Calculations with PBEsol in VASP determine the share of Pd replaced by Au at which Pd (fcc) has a Grüneisen parameter of 2.5, to within 0.1. The available settings are limited to 0, 25, 50, 75 and 100 %.

Run 1 at 75 % yields 2.8. Above target, direction not yet known. A second run at 100 % yields 3.2.

From a straight line through the two latest results, the target is expected near 56 %. At 50 %, the nearest setting available, the result is 2.5. This meets the target. Result: 50 %, 2.5, after three runs.